**The maximum zone-centre phonon frequency without LO shift of crystals of space group P-3m1: a screening for a specified value**

From a set of 13 crystals of space group P-3m1, a crystal with a maximum zone-centre phonon frequency without LO shift of 812.9 cm⁻¹, within 20.0 cm⁻¹, is to be found. For this, LDA calculations in Quantum ESPRESSO are carried out on one candidate after another. Values of the bulk modulus from earlier calculations are available for all candidates and are collected below.

```
candidate  bulk modulus (GPa)
Sr2CaF6                 90.87
ZrHfSe4                 37.17
CrWMo2N4               400.84
CdPb2S3                 74.41
Hf2TiC3                267.41
Y3C2Br                  96.49
Sn3TeSe2                56.75
ScGaCu2O4              163.49
AlIn2As3                80.98
ScAlCu2O4              173.86
Cd3Pd2                 121.50
MgBe2N2                204.71
MgBe2As2                85.24
```

For crystals of space group P-3m1, the maximum zone-centre phonon frequency without LO shift is mostly higher where the bulk modulus is higher, according to earlier results. This relation informs the selection.

The first crystal taken up is Y3C2Br, and its maximum zone-centre phonon frequency without LO shift is found to be 553.2 cm⁻¹. The result lies below the target. Moving to a higher bulk modulus, the next candidate is MgBe2N2 (204.71 GPa), which gives 810.0 cm⁻¹. The result matches the target of 812.9 cm⁻¹ within the tolerance, so this crystal is the one sought, found after two runs.